The task: among 13 crystals that contain silicon, find one whose density is 2.89 g/cm³, within 0.20 g/cm³. We run PBEsol in VASP for one crystal at a time. Each candidate comes with a known mean atomic mass, listed here:

```
candidate          mean atomic mass (u)
SrCuSi (P6_3/mmc)                  59.8
Si13Ge3 (Cm)                       36.4
MnSi (P2_13)                       41.5
SiGe5 (I-4m2)                      65.2
LuAu2Si2 (I4/mmm)                 125.0
Ni5Si8 (Pm-3m)                     39.9
NiSi (P1)                          43.4
TaSi2 (P6_222)                     79.0
NiSi (rock salt)                   43.4
KSi2Sb3 (Cmmm)                     76.8
Si7Ge9 (P1)                        53.1
LaRuSi3 (I4mm)                     64.8
SiO2 (P4_2/nmc)                    20.0
```

To choose, we use what earlier results show for crystals that contain silicon. Those with a higher mean atomic mass mostly have a higher density as well.

We start with Si7Ge9. The result is 4.11 g/cm³.

That is too high. So next we pick a crystal with a lower mean atomic mass: Ni5Si8, at 39.9 u. It gives 5.28 g/cm³.

Ni5Si8 moved us away from the target. The mean atomic mass alone does not decide the result. The search continues. We are above the target. So we look for a lower mean atomic mass. SiO2, at 20.0 u, gives 2.97 g/cm³.

This is the crystal we were looking for.